Hf2NiPtSi4 (Pm): finding the right biaxial strain in the (001) plane for a target in-plane stress

What biaxial strain in the (001) plane puts the in-plane stress of Hf2NiPtSi4 (Pm) at -1.7 GPa? Within 0.3 GPa is good enough. We try settings one by one with PBEsol in VASP 6.6.1. We can't pick any setting we like. We can run at -1.5, -0.75, +0.75 and +1.5 %, and only there.

Let's begin at -1.5 %. We get -3.6 GPa. The last value was too low. We know more stretching needs more tensile stress. That tells us the side to search. -0.75 % is next, and it gives -1.8 GPa. That is inside the tolerance. We end the search after two runs.